### Finding the share of Si replaced by Ge that gives TiSi2 (Cmcm) a chosen lattice parameter c

At which share of Si replaced by Ge does the lattice parameter c of TiSi2 (Cmcm) reach 3.586 Å, within 0.002 Å? This section answers the question with PBE calculations in VASP. Keep in mind that the settings are fixed in advance. Only 0, 5, 12.5 and 25 % can be used.

At 25 %, the first run gives a value of 3.615 Å. The first run used a setting at one end of the range, and its value came out too high. Only settings on one side remain, so the next run uses 5 %. It gives 3.585 Å. This meets the tolerance, and the search finishes.